Tuning the formation energy of Mg3P2 (Pn-3m) by share of P replaced by As

The share of P replaced by As required for Mg3P2 (Pn-3m) to have a formation energy of -0.448 eV/atom, within a tolerance of 0.002 eV/atom, is found through a series of PBEsol calculations in Quantum ESPRESSO. Runs can be carried out at 0, 25, 50, 75 and 100 %, and at no other setting.

Starting at 0 %, the calculation returns -0.472 eV/atom. The value from the first run, made at the end of the available range, is too low. The search accordingly moves to the settings that remain on one side, beginning with 50 %, which gives -0.455 eV/atom. A linear estimate from the last two results places the target near 71 %. The closest setting available, 75 %, yields -0.447 eV/atom. The target of -0.448 eV/atom is thereby met within the tolerance, and the search ends after three runs.